# Among crystals that contain beryllium, one crystal with the wanted volume per atom

The task is to find, among 15 crystals that contain beryllium, one whose volume per atom equals 12.7 Å³ to within 0.7 Å³. Candidates are calculated one after another with PBEsol, using VASP 6.6.1. Each candidate's mean atomic mass is known from the outset and appears in the table below.

| candidate | structure | mean atomic mass (u) |
|---|---|---|
| Zn2BeSe2S | P3m1 | 54.96 |
| Be8Se5S3 | I-4m2 | 35.20 |
| BeAuSb | P6_3mc | 109.25 |
| La2Be3P4 | P-6m2 | 47.64 |
| Ce2BeAs2Te | P-6m2 | 94.45 |
| Zn4Be2TeSe3S2 | Cm | 59.01 |
| Be2HgSeS2 | Imm2 | 60.28 |
| BaBe2As2 | I4/mmm | 61.04 |
| TiBe | CsCl type | 28.44 |
| RbBe2BO3F2 | R32 | 22.26 |
| Be2Fe | P6_3/mmc | 24.62 |
| Be2SiSnSb4 | I-4 | 81.48 |
| Be3CdO4 | Pm | 25.43 |
| BeCdTeSe | Amm2 | 82.00 |
| BeHg3TeS3 | Pmm2 | 104.32 |

For crystals that contain beryllium, earlier work suggests a general tendency: where the mean atomic mass is higher, the volume per atom is mostly larger as well. The search makes use of this. For BeCdTeSe, the first crystal examined, the result is 22.2 Å³. The last result lies above the target, which points to a crystal with a lower mean atomic mass. Be8Se5S3, at 35.20 u, produces 15.9 Å³. Since the value is too high, the next candidate should have a lower mean atomic mass. RbBe2BO3F2, with 22.26 u, gives 12.6 Å³. This is the crystal the search was meant to find, and it took three runs to reach it.